Which of 16 crystals of four elements has a transverse speed of sound of 1.48 km/s, within 0.10 km/s, is determined with PBEsol in the unnamed plane-wave code, the transverse speed of sound being calculated for one candidate at a time.

For each candidate, the mean nearest-neighbour distance from earlier calculations is shown in the table.

| candidate | structure | mean nearest-neighbour distance (Å) |
|---|---|---|
| Ca3Ag3AsP2 | P3 | 2.736 |
| Ba2Ag2BiAs | P-3m1 | 3.000 |
| Ga4SbAsP2 | I-42m | 2.424 |
| HfAlWC | P-6m2 | 2.334 |
| GaB2SbP2 | P3m1 | 2.111 |
| RbPb2AsBr2 | P-6m2 | 3.160 |
| SrCaMg4Sb4 | P2/m | 2.929 |
| ScInW2O8 | P-3m1 | 1.892 |
| AlNi2AgTe4 | I-42m | 2.507 |
| Zn2CdC3N6 | C2/m | 1.481 |
| ZnCdSi2As4 | I-4 | 2.405 |
| GaIn5SbP5 | P3m1 | 2.526 |
| ZrTiVN3 | Imm2 | 2.092 |
| MgCdPb2P4 | I-4 | 2.557 |
| Ta2Nb2CN3 | P3m1 | 2.182 |
| In5AsP3N | Imm2 | 2.456 |

Earlier results for crystals of four elements show that a larger mean nearest-neighbour distance mostly goes with a lower transverse speed of sound. This is used to guide the choice. As the first candidate, Ca3Ag3AsP2 is calculated, and its transverse speed of sound comes out as 2.89 km/s. The value lies above the target. The next candidate, RbPb2AsBr2, has a larger mean nearest-neighbour distance (3.160 Å) and yields 1.46 km/s. With this result, the search is concluded. This crystal meets the target.